At which biaxial strain in the (001) plane does the density of WSi2 (I4/mmm) come to 9.898 g/cm³, within 0.010 g/cm³? Calculations with r2SCAN in VASP answer this. Only the settings -0.5, 0, +0.5 and +1 % are available for this search.

The first run, at +0.5 %, gives 9.811 g/cm³.

So far the result is too low, and stretching a crystal usually lowers its density. The next run therefore uses 0 % and yields 9.893 g/cm³. This result is close enough to 9.898 g/cm³, and the search ends after two runs.